## Band gap of LaLuAl2O6 (P-3m1) as a function of pressure

This section finds, by PBEsol calculations in SIESTA, the pressure at which the band gap of LaLuAl2O6 (P-3m1) comes within 0.020 eV of 3.643 eV. The crystal structures were relaxed beforehand with HSE06. Calculations are available only at 0, 5, 10, 15 and 20 GPa.

The first run, at 0 GPa, gives 3.214 eV. Run 1 was placed at a boundary setting and returned a value below the target. All remaining candidates lie on one side of it. The next run, at 5 GPa, returned 3.349 eV. By a linear estimate from the two latest runs, the target lies at about 15.9 GPa. The run is made at 15 GPa, the nearest possible setting, and gives 3.578 eV. A straight line through the last two runs reaches the target at about 17.8 GPa. The nearest available setting is 20 GPa, which gives 3.678 eV. Neither 15 GPa nor 20 GPa gives a result within the tolerance, although the target 3.643 eV lies between their results and no setting lies between them. The better of the two is 20 GPa, at 3.678 eV. The linear estimate for the target is about 18.2 GPa.

Complete list of runs, in order of execution:

```
pressure (GPa)  band gap (eV)
0                       3.214
5                       3.349
15                      3.578
20                      3.678
```